The aim is to find, among 12 crystals of space group Pmmm, one with a longitudinal speed of sound of 4.897 km/s to within 0.080 km/s. Each candidate was calculated in turn with PBEsol in VASP. For all candidates the mean atomic mass is already available:

```
candidate   mean atomic mass (u)
FeCoPt2                    126.2
Al4NiPt2Ru                  82.2
TiPdSi2                     52.6
Ni3Pd                       70.6
Pb4TeSe2S                  143.3
TiPtSi2                     74.8
Ge4TeSe2S                   76.0
CuAuPd4Sn2                 115.5
SnSiO4                      35.1
LiLaCdP2                    64.0
FeNiPt2                    126.2
Sn4TeSe2S                   99.1
```

Among earlier results for crystals of space group Pmmm, those with a higher mean atomic mass mostly have a lower longitudinal speed of sound, which guides the choice here. The first candidate is SnSiO4, with a longitudinal speed of sound of 8.123 km/s. The result is above the target, so we moved to FeCoPt2, whose mean atomic mass is higher at 126.2 u. It gives 4.912 km/s. This meets the target of 4.897 km/s, so it is the crystal in question.